Goal: among 12 crystals of three elements, find one whose band gap is 2.7 eV within 0.3 eV. Calculations use HSE06 in VASP, one crystal at a time. All crystal structures had been relaxed with PBE before these calculations. For all candidates, the mean atomic mass is known in advance:

| candidate | mean atomic mass (u) |
|---|---|
| Ca2I2O (Cmmm) | 69.99 |
| Mg4Se3O (R3m) | 43.77 |
| Al4As3P (P-43m) | 45.46 |
| In2TeC (R3m) | 92.31 |
| ZnCdTe2 (P-4m2) | 108.25 |
| Ga2BiAs (P-4m2) | 105.84 |
| Si3Ge3N8 (R3) | 29.59 |
| ScAlO3 (R3c) | 23.99 |
| Li4Br3Cl (Pm-3m) | 37.87 |
| Zn2SeS (F-43m) | 60.45 |
| ScCrO3 (R3c) | 28.99 |
| TiSi3O8 (Immm) | 21.68 |

Earlier results show a trend for crystals of three elements. A higher mean atomic mass usually comes with a smaller band gap. We choose candidates with this in mind. We calculate Si3Ge3N8 first and get 4.3 eV. Above target. Zn2SeS has a higher mean atomic mass, 60.45 u, and gives 2.6 eV. This crystal is the one we were looking for.